Target: a Fermi velocity of 14.27 ×10⁵ m/s ± 0.01 ×10⁵ m/s for MgAu (CsCl type). Parameter varied: pressure. Method: r2SCAN+D3(BJ), GPAW 26.7.0. The available settings are limited to 0, 5, 10 and 15 GPa, and each run uses one of these.

First setting: 0 GPa. Result: 14.09 ×10⁵ m/s.

Since the result at the extreme setting was already too low, the search continues on the one remaining side with 10 GPa, which gives 14.27 ×10⁵ m/s.

With this result inside the tolerance, the search is concluded.